Our aim was to locate the biaxial strain in the (0001) plane at which TiO2 (P3_121) has a density of 2.209 g/cm³, allowing a deviation of 0.004 g/cm³, and we did this through a series of MACE-MPA-0 calculations in MACE. Our runs are restricted to 0, +1.2, +2.4 and +3.6 %, which means any answer must come from among these points.

Our starting point was 0 %, where the calculation gave 2.242 g/cm³. The value obtained so far was too high, and since stretching a crystal usually lowers its density, the search moved to +1.2 %, which gave 2.212 g/cm³. The result matches the target of 2.209 g/cm³ within the tolerance, and with two runs made the search was finished.